**Screening crystals of space group P4/mmm by maximum instantaneous d-shell moment**

We want to find, among 11 crystals of space group P4/mmm, one with a maximum instantaneous d-shell moment of 0.68 μB give or take 0.09 μB. Each candidate is calculated in turn using w2dynamics 1.1.5 on the bands of Quantum ESPRESSO 7.5 with PBEsol+DMFT. We started from structures that had been relaxed with r2SCAN. The DMFT results are for the paramagnetic state at 600 K. From earlier calculations, the maximum lasting d-shell moment of every candidate is already known:

| candidate | max. lasting moment of a d shell (μB) |
|---|---|
| Mn3GaCo4 | 3.3 |
| AuPd | 0.0 |
| InAu2Pd | 0.0 |
| AlCuRh2 | 0.1 |
| VIr | 0.3 |
| GaNi5As | 0.0 |
| TiAl5Co | 0.1 |
| Pt3Rh | 0.3 |
| FeNiPt2 | 2.8 |
| AlFe5Si4 | 0.1 |
| MnAl2 | 1.3 |

Previous results for crystals of space group P4/mmm show maximum instantaneous d-shell moment mostly increasing with maximum lasting d-shell moment, so the candidates are chosen with that in mind.

To begin, we calculate AlCuRh2 and obtain 1.15 μB. Above target. Going to a smaller maximum lasting d-shell moment, we calculate InAu2Pd (0.0 μB) and get 0.64 μB. This crystal meets the target within the tolerance. The search took two runs in total.